Band gap of BiSbTe2Se (single layer) as a function of biaxial strain in its plane

At which biaxial strain in its plane does the band gap of BiSbTe2Se (single layer) reach 0.43 eV, within 0.02 eV? Calculations with PBEsol in Quantum ESPRESSO answer this question. For this search, the permitted settings are -3, -1.5, 0, +1.5 and +3 % and no others.

The search begins at 0 %, which gives 0.69 eV. Too high so far. A single run cannot show the direction, so the next run is at −3 %, which gives 0.86 eV. Drawing a straight line through the last two results puts the target near +4.6 %, so the next run is at +3 %. It gives 0.42 eV. That is close enough to 0.43 eV, so the search stops after three runs.